To find the strain along [001] under uniaxial stress at which the volume per atom of TiWO4 (Cmmm) comes to 10.994 Å³ within 0.004 Å³, we ran PBE calculations in CP2K. The possible settings were -1, -0.5, 0, +0.5 and +1 %, and runs were restricted to these.

Starting at +1 %, we obtained 11.033 Å³. Because stretching a crystal usually gives it more volume and the last result was too high, the next setting followed directly: 0 %. Its run gave 10.992 Å³. It lay within the tolerance, and the search stopped there.